The aim is to find which of 11 crystals of the NiAs type has a mean nearest-neighbour distance of 3.061 Å, to within 0.020 Å. The mean nearest-neighbour distance is calculated with WC in SIESTA 5.4.2, one candidate at a time.

For every candidate, the mean atomic mass is known in advance:

| candidate | mean atomic mass (u) |
|---|---|
| MgS | 28 |
| HfSi | 103 |
| InSn | 117 |
| BP | 21 |
| MgTe | 76 |
| SrO | 52 |
| MgSe | 52 |
| GeTe | 100 |
| TiAs | 61 |
| AlSn | 73 |
| RhSn | 111 |

In earlier results for crystals of the NiAs type, a larger mean nearest-neighbour distance was mostly found where the mean atomic mass was higher. This relation, limited to crystals of the NiAs type, is used to select candidates.

First, TiAs is calculated, giving a mean nearest-neighbour distance of 2.593 Å. Too low, so the search moves to a higher mean atomic mass. InSn, at 117 u, yields 3.073 Å. The crystal sought has therefore been found, after two runs.